This section describes a search for the biaxial strain in the plane normal to [001] that brings the band gap of CsPbCl3 (cubic perovskite) to 1.42 eV, with a tolerance of 0.03 eV. All runs use LDA in the unnamed code. The available settings are limited to -3, -2.4, -1.8, -1.2, -0.6 and 0 %, and no runs are possible at other values.

Starting at -1.2 %, the first result is 1.33 eV. Because a single run gives no indication of how the setting should be changed to raise the value, a second run is performed at -1.8 %. The result is 1.23 eV.

The last two runs are joined by a straight line, which meets the target at roughly -0.66 %. A run at -0.6 %, the nearest available setting, yields 1.43 eV. The target is thereby met within the tolerance, so no further runs are made.

The table below lists each run described above, in the order of execution.

| strain (%) | band gap (eV) |
|---|---|
| -1.2 | 1.33 |
| -1.8 | 1.23 |
| -0.6 | 1.43 |